**Searching crystals of space group F-43m that contain oxygen for a target electronic permittivity**

We are looking among 12 crystals of space group F-43m that contain oxygen for one with an electronic permittivity of 4.35, give or take 0.10. Candidates are calculated one by one with PBEsol in VASP.

For each candidate, the band gap from earlier calculations is listed below.

| candidate | band gap (eV) |
|---|---|
| SiCO4 | 5.847 |
| Be4TeO7 | 1.411 |
| BaSrHfTiO6 | 2.435 |
| BaSrScTaO6 | 3.068 |
| Mg4SiSnO8 | 3.112 |
| TiSiO4 | 4.094 |
| BaCaZrTiO6 | 2.373 |
| MgSc4CdO8 | 3.533 |
| Mg4TiSiO8 | 4.650 |
| BaMgHfTiO6 | 1.519 |
| BaSrTaAlO6 | 3.590 |
| Na4WMoO8 | 4.546 |

For crystals of space group F-43m that contain oxygen, earlier results point to a trend: as the band gap goes up, the electronic permittivity mostly goes down. So a larger band gap suggests a lower electronic permittivity, and we pick accordingly.

First up is Na4WMoO8, with an electronic permittivity of 2.90.

Too low. Next is BaSrScTaO6, whose band gap is smaller at 3.068 eV, and it gives 4.89.

The straight line through the two most recent results hits the target at about 3.469 eV in band gap. Nearest remaining is MgSc4CdO8, at 3.533 eV, giving 4.32.

The search is done, since this crystal is the match. Total: three runs.